At which strain along [010] under uniaxial stress does the band gap of Si3Ge5Sn2 (Imm2) come to 0.261 eV, within 0.010 eV? This is answered with calculations in VASP, using r2SCAN. Calculations are available only at -1.5, 0, +1.5 and +3 %.

The first run is at 0 %. It gives 0.478 eV. The result is above the target. A single run gives no direction. So a second run follows at -1.5 %, and it gives 0.488 eV. The last step went the wrong way. The next run is at +1.5 %, on the other side. It gives 0.400 eV. The change was in the right direction. It was too small. A run further on, at +3 %, gives 0.262 eV. This value, 0.262 eV at +3 %, lies within the tolerance. The search ends here after four runs.